# Search of films that contain tin for a wanted work function

The question was which of 12 films that contain tin has a work function of 4.26 eV, within 0.02 eV. The work function was calculated with PBEsol in the unnamed plane-wave code, for one candidate at a time. For each candidate the mean nearest-neighbour distance was known beforehand from earlier calculations, as shown in the following table.

<table>
<tr><th>candidate</th><th>crystal structure</th><th>film</th><th>mean nearest-neighbour distance (Å)</th></tr>
<tr><td>SnBi(001)</td><td>–</td><td>10 Å, Sn at the surface</td><td>3.08</td></tr>
<tr><td>GeSnPb3C3(11-20)</td><td>P3m1</td><td>5.9 Å</td><td>2.12</td></tr>
<tr><td>In5Sn(10-10)</td><td>R32</td><td>4.9 Å</td><td>3.05</td></tr>
<tr><td>Cu2Sn3(0001)</td><td>P6_3/mmc</td><td>18.8 Å</td><td>2.62</td></tr>
<tr><td>InAuSn(0001)</td><td>R-3m</td><td>15.3 Å</td><td>2.84</td></tr>
<tr><td>In2Cu3Au9Sn4(110)</td><td>–</td><td>8 Å, Sn at the surface</td><td>2.77</td></tr>
<tr><td>BeSnSb2(110)</td><td>–</td><td>11 Å, Sb at the surface</td><td>2.52</td></tr>
<tr><td>Cu2SnTe3(100)</td><td>Imm2</td><td>6.5 Å</td><td>2.55</td></tr>
<tr><td>CuAuSn8(100)</td><td>C222</td><td>12.9 Å</td><td>2.70</td></tr>
<tr><td>NiIrSn4(101)</td><td>P4/mmm</td><td>3.6 Å</td><td>2.66</td></tr>
<tr><td>GaFe6Sn(0001)</td><td>–</td><td>8 Å, Ga at the surface</td><td>2.48</td></tr>
<tr><td>In3Au2Sn(10-11)</td><td>R-3m</td><td>8.0 Å</td><td>2.78</td></tr>
</table>

Among films that contain tin, earlier results indicate that the work function is mostly smaller where the mean nearest-neighbour distance is larger. This served as a guide in the search. The first candidate taken was BeSnSb2(110), and its work function came out as 4.62 eV. To bring the result down, InAuSn(0001) was taken next, as its mean nearest-neighbour distance of 2.84 Å is larger. It gave 4.18 eV. The last two results, joined by a straight line, reach the target at a mean nearest-neighbour distance of about 2.78 Å. The candidate nearest to this, In3Au2Sn(10-11) (2.78 Å), gave 4.16 eV. For In3Au2Sn(10-11), the result went the wrong way, which shows that the mean nearest-neighbour distance does not decide everything. The search was continued from there. To bring the result up, NiIrSn4(101) was taken next, as its mean nearest-neighbour distance of 2.66 Å is smaller. It gave 4.17 eV. Too low a result was obtained, and the next candidate, Cu2SnTe3(100), was picked for its smaller mean nearest-neighbour distance of 2.55 Å. Its result is 4.73 eV. A straight line through the last two results puts the target at a mean nearest-neighbour distance of about 2.64 Å. Of the candidates left, Cu2Sn3(0001) comes nearest (2.62 Å), and it gave 4.27 eV. This crystal is therefore the one that was looked for, and the search was ended there.